Calculations with MACE-MPA-0 in MACE 0.3.16 seek the biaxial strain in the (0001) plane at which the maximum zone-centre phonon frequency without LO shift of CdHgSeS (P3m1) equals 228.47 cm⁻¹, within 0.80 cm⁻¹. Runs can be made at -2.4, -1.6, -0.8 and 0 % only.

At 0 %, the first result is 222.53 cm⁻¹.
A result that is too low at an extreme setting leaves settings on one side only. The search therefore continued with −1.6 %. This run gave 230.20 cm⁻¹.
The results at −1.6 % and 0 % lie on either side of the target. So −0.8 % is tried next. It gives 226.12 cm⁻¹.
The search ended without a suitable setting. The settings −1.6 % and −0.8 % are neighbours, and the target lies between their results. Neither result is within the tolerance. The closest is −1.6 %, with 230.20 cm⁻¹. Linear interpolation places the target of 228.47 cm⁻¹ at about −1.26 %.

Each run described above is listed below. The rows follow the order of the runs.

\begin{tabular}{lr}
\hline
strain (\%) & max. phonon at Γ, no LO shift (cm⁻¹) \\
\hline
0 & 222.53 \\
-1.6 & 230.20 \\
-0.8 & 226.12 \\
\hline
\end{tabular}